## Finding the pressure that gives SnTe (rock salt) a target mean nearest-neighbour distance

For SnTe (rock salt), find the pressure that gives a mean nearest-neighbour distance of 3.08 Å, to within 0.01 Å. You compute each setting with PBE in GPAW. For this task, you pick your runs from 0, 1.5, 3 and 6 GPa and from nothing else.

You start at 0 GPa and obtain 3.20 Å. The current value is too high. From physics we know that pressure usually brings the atoms closer together, so 1.5 GPa is the sensible next choice. It yields 3.16 Å.

The direction is right and the step too small. A run at 3 GPa, further on, gives 3.13 Å. A linear estimate from the last two runs points to about 5.5 GPa. You take the closest setting, 6 GPa, and get 3.08 Å. With this result the search is complete.

For reference, the table below repeats each run from this section in the order in which it was performed.

| pressure (GPa) | mean nearest-neighbour distance (Å) |
|---|---|
| 0 | 3.20 |
| 1.5 | 3.16 |
| 3 | 3.13 |
| 6 | 3.08 |